**Tuning the lattice parameter a of ZnHgTeSe (P3m1) by share of Hg replaced by Cd**

Calculations with PBEsol, performed in VASP, are used to determine the share of Hg replaced by Cd at which ZnHgTeSe (P3m1) attains a lattice parameter a of 4.2790 Å, within 0.0008 Å. Calculations can be carried out only at the following settings: 0, 33.3, 66.7 and 100 %.

At 100 %, the first run yields 4.2631 Å. The value from the first run was too low, and that run already used an extreme setting. So the search can only go one way. 33.3 % comes next and gives 4.2719 Å. The previous step fell short of the target in the correct direction. A run further on, at 0 %, yields 4.2786 Å. As this is within the tolerance of the target value, no further runs were made. The search required three runs.